The question is at which share of Zn replaced by Cd the lattice parameter c of MgZn5O6 (Cm) comes to 7.90 Å, within 0.05 Å. It is settled by SevenNet-0 calculations run in SevenNet. Runs are possible only at 0, 40, 60, 80 and 100 %.

Run one is at 100 % and gives 8.50 Å. First run at an end of the range: too high. Remaining settings all lie on one side, and 60 % is next, with 8.17 Å.

By a straight line through the last two points, the target lies at about 27 %. The run at 40 %, the closest setting available, gives 8.02 Å. Not far enough yet. The next run, further along at 0 %, gives 7.76 Å. Search ends without a match. 7.90 Å lies between the results of the neighbours 0 % and 40 %, yet both miss the tolerance. 40 % comes closest at 8.02 Å, and linear interpolation puts the target near 22 %.